Exercise: which of 11 crystals that contain niobium has a density of 6.5 g/cm³, within 0.3 g/cm³? The density is calculated one candidate at a time with PBEsol in VASP. Known values of the mean atomic mass for the candidates are as follows.

```
candidate          mean atomic mass (u)
NbS2 (I4_1/amd)                   52.34
TiNbSiC (R3m)                     45.22
NbAl2Ru (I-4m2)                   61.98
TaNb2MoAs4 (Pmm2)                 95.30
TaNbN2 (Pc)                       75.47
Nb3WO8 (C2/m)                     49.21
HfTa2Nb2N5 (I4mm)                 79.62
Nb6GaPt (Pm-3)                   102.78
NaNbSO2 (P4/mmm)                  35.99
NbVPC (P-6m2)                     46.71
TaNb3As2P2 (Cm)                   83.93
```

Earlier results for crystals that contain niobium show that those with a higher mean atomic mass mostly have a higher density. This guides the choice of the next candidate.

1. We begin with TaNbN2 and obtain 11.8 g/cm³.
2. The result exceeds the target. We therefore choose TiNbSiC, whose mean atomic mass is lower (45.22 u), and obtain 5.6 g/cm³.
3. Linear estimate from the last two points: a mean atomic mass of about 49.61 u. The closest remaining candidate is Nb3WO8, at 49.21 u, which gives 7.1 g/cm³.
4. This result is too high. A crystal with a lower mean atomic mass is tried next. That is NbVPC, with a mean atomic mass of 46.71 u. It gives 6.4 g/cm³.

Since this agrees with the target 6.5 g/cm³, the crystal sought has been found.